# The band gap across crystals that contain scandium and the search for a desired value

Calculations with GPAW, using PBEsol, are performed candidate by candidate in order to find which of 11 crystals that contain scandium has a band gap of 1.157 eV, within 0.100 eV. The table below lists the formation energy of each candidate, taken from calculations carried out previously.

```json
[
  {"candidate": "K4ScTaCl12 (R-3m)", "formation energy (eV/atom)": -1.88},
  {"candidate": "ScTaO4 (P-4m2)", "formation energy (eV/atom)": -3.13},
  {"candidate": "Sc2Al (P6_3/mmc)", "formation energy (eV/atom)": -0.36},
  {"candidate": "YSc2InN4 (Cmme)", "formation energy (eV/atom)": -1.41},
  {"candidate": "ScGaN2 (P4/mmm)", "formation energy (eV/atom)": -1.05},
  {"candidate": "LaYSc2O6 (P-3m1)", "formation energy (eV/atom)": -3.55},
  {"candidate": "Sc2Al2InN5 (Immm)", "formation energy (eV/atom)": -1.18},
  {"candidate": "LaScAlBiO6 (P4/n)", "formation energy (eV/atom)": -2.84},
  {"candidate": "Sc2TaNbGe4O16 (C2)", "formation energy (eV/atom)": -2.43},
  {"candidate": "ScCd (CsCl type)", "formation energy (eV/atom)": -0.34},
  {"candidate": "YScO3 (Pnma)", "formation energy (eV/atom)": -3.65}
]
```

In earlier results for crystals that contain scandium, the formation energies and band gaps have mostly moved in opposite directions, a higher formation energy usually meaning a smaller band gap. The selection follows this pattern.

The first candidate is ScGaN2, whose band gap comes out at 0.000 eV.

The next candidate, K4ScTaCl12, has a lower formation energy, namely −1.88 eV/atom, since the last result was too low. Its value is 1.586 eV.

The two most recent results, taken as lying on a straight line, indicate a formation energy of approximately −1.66 eV/atom. YSc2InN4, with −1.41 eV/atom, is closest to this and yields 0.677 eV.

Taken together, the results so far and the rule that guided the search require the sought crystal to have a formation energy between −1.88 eV/atom and −1.41 eV/atom, yet none of the candidates still untried falls within that interval. The closest result, 1.586 eV, was that of K4ScTaCl12.